## Finding a crystal with a given elastic constant C11 among crystals that contain aluminium

Which of 12 crystals that contain aluminium has an elastic constant C11 of 162.4 GPa, within 10.0 GPa? We answer this one candidate at a time. Each calculation uses PET-OMAD-S in UPET 0.3.1.

The formation energy of every candidate is known from earlier calculations. It is shown below.

\begin{tabular}{lr}
\hline
candidate & formation energy (eV/atom) \\
\hline
Al2In3P5 (I-4m2) & -0.33 \\
ZrAl2Ru (F-43m) & -0.48 \\
Al2Ga5Sb3As4 (R3m) & -0.22 \\
Sc2AlN3 (I4/mmm) & -1.75 \\
Zr3Hf3Al6C10 (P3m1) & -0.61 \\
ScAl2 (cubic Laves) & -0.49 \\
LiAlSn (half-Heusler) & -0.19 \\
Al6SbAs4P (P3m1) & -0.37 \\
AlGa2BAs4 (P3m1) & -0.11 \\
Al2SbP (R3m) & -0.27 \\
Al3InP4 (I-42m) & -0.47 \\
ScAlP2 (R-3m) & -0.90 \\
\hline
\end{tabular}

Earlier results for crystals that contain aluminium show a pattern. Those with a higher formation energy mostly have a lower elastic constant C11. This guides the choice. We start with Sc2AlN3. The result is 433.2 GPa. Too high. The next candidate needs a higher formation energy. We take ScAlP2, at -0.90 eV/atom. The result is 176.5 GPa. The result lies above the target. So we move to a higher formation energy. Zr3Hf3Al6C10, with -0.61 eV/atom, gives 391.4 GPa. Zr3Hf3Al6C10 breaks the rule of thumb. Its result moved away from the target. The formation energy does not settle the matter alone. We keep searching. Because the value is above the target, we look for a higher formation energy and take AlGa2BAs4 (-0.11 eV/atom). Its result is 127.9 GPa. A linear estimate asks for a formation energy of about -0.18 eV/atom. Of the remaining crystals, LiAlSn is nearest, with -0.19 eV/atom. This gives 72.6 GPa. LiAlSn did not behave as expected. Its value moved away from the target. The formation energy alone does not decide the result. We continue. Since the value is too low, ScAl2 is tried next, having a lower formation energy of -0.49 eV/atom. It yields 167.9 GPa. This crystal meets the target of 162.4 GPa. The search stops here.